For Li2TaNbS6 (R3), the biaxial strain in the (0001) plane is sought at which the minimum direct gap comes to 0.993 eV within 0.007 eV. The runs use PBE in VASP 6.6.1. Calculations are available only at the following settings: -2, -1, 0, +1 and +2 %.

The first run, at 0 %, gives 0.960 eV.

A second run is needed to find the direction, since the value is too low. At -1 % it gives 0.925 eV.

The last two runs, joined by a straight line, meet the target at about +0.9 %. The run at +1 %, the nearest available, gives 0.997 eV.

This is within the tolerance, which ends the search after three runs.

The runs described above are listed below in the order in which they were made.

| strain (%) | minimum direct gap (eV) |
|---|---|
| 0 | 0.960 |
| -1 | 0.925 |
| 1 | 0.997 |